This section determines which share of Si replaced by Ge brings the bulk modulus of Si (diamond) to 65 GPa within 5 GPa, using SevenNet-0 in SevenNet 0.13.0. Calculations are available only at 0, 25, 50, 87.5 and 100 %.

The initial run is made at 25 % and gives 82 GPa. The result lies above the target. To find out which way to move, a second run is made at 87.5 %, giving 51 GPa. From a linear estimate through the last two points, the target lies at about 59 %. The next run therefore uses 50 % and gives 77 GPa. The neighbouring settings 50 % and 87.5 % give results on either side of 65 GPa, both outside the tolerance. No setting in the search satisfies it. The best available is 50 %, with 77 GPa, while a linear estimate puts the target at about 67 %.